Our task is to find, among 11 point defects in crystals that contain titanium, a crystal with a change in volume per atom of 1.3 %, within 0.1 %. Each candidate gets its own rVV10 calculation in the unnamed plane-wave code.

Earlier calculations already give the distance to the site's neighbours of each candidate, so we list them here.

| candidate | crystal structure | defect | mean distance to neighbours (Å) |
|---|---|---|---|
| TiS2 | CdI2 type | Br-doped, cell of 27 atoms | 2.7167 |
| ZrTiSe4 | P2/m | S-doped, cell of 24 atoms | 2.4978 |
| TiSnSeS3 | P3m1 | Zr-doped, cell of 36 atoms | 2.6475 |
| TiNb2PtS8 | P3m1 | W-doped, cell of 48 atoms | 2.4772 |
| TiTe2 | CdI2 type | Ga-doped, cell of 27 atoms | 2.8800 |
| Zr2TiWTe8 | P-1 | Ta-doped, cell of 36 atoms | 2.8748 |
| Ti2Te2C | I4/mmm | As-doped, cell of 25 atoms | 2.6166 |
| Ti2Sn3Se4S6 | P3m1 | As-doped, cell of 45 atoms | 2.7466 |
| TiWMo2Te8 | Imm2 | As-doped, cell of 24 atoms | 2.5424 |
| Ti4Te3Se3S2 | P3m1 | 25% Sb | 2.7942 |
| HfTiSe2S2 | P3m1 | P-doped, cell of 24 atoms | 2.5543 |

If we look at earlier results for point defects in crystals that contain titanium, a larger distance to the site's neighbours mostly comes with a larger change in volume per atom. We choose the next candidate with that in mind.

The first candidate is P-doped HfTiSe2S2, which gives -1.5 %. Too low. We move to a larger distance to the site's neighbours and take As-doped Ti2Sn3Se4S6, whose distance to the site's neighbours is 2.7466 Å. It gives -0.2 %. The result is below the target, so we go for a larger distance to the site's neighbours. With Ta-doped Zr2TiWTe8, at 2.8748 Å, we get -0.3 %. With Ta-doped Zr2TiWTe8, we move further from the target instead of closer. So distance to the site's neighbours doesn't decide everything, and we go on. Since we're below the target, we try Ga-doped TiTe2, with its larger distance to the site's neighbours of 2.8800 Å. It gives 1.3 %. That matches what we want, so this crystal is our answer.